Goal: among 11 single layers, find one whose electron affinity is 5.01 eV within 0.08 eV. Calculations use MS2 in GPAW, one crystal at a time. All crystal structures had been relaxed with r2SCAN before these calculations.

The table lists the band gap of each candidate from earlier calculations.

```
candidate,band gap (eV)
Ga8Te2Se5S,2.172
CoBr2,1.497
HfSnO3,3.639
ZnBr2,3.916
ZnCoBr4,1.741
ZnI2,2.311
HfGeO3,3.005
HfSeS,1.110
Ga8Se5S3,2.490
MoSeS,1.509
CdI2,2.830
```

Among single layers, band gap and electron affinity mostly move in opposite directions: a larger band gap tends to mean a smaller electron affinity. This guides our choice.

We start with ZnI2, which gives 4.01 eV.

Since the result is too low, the next candidate has a smaller band gap: HfSeS, at 1.110 eV, giving 5.03 eV.

HfSeS gives 5.03 eV, close enough to 5.01 eV. Total: two runs.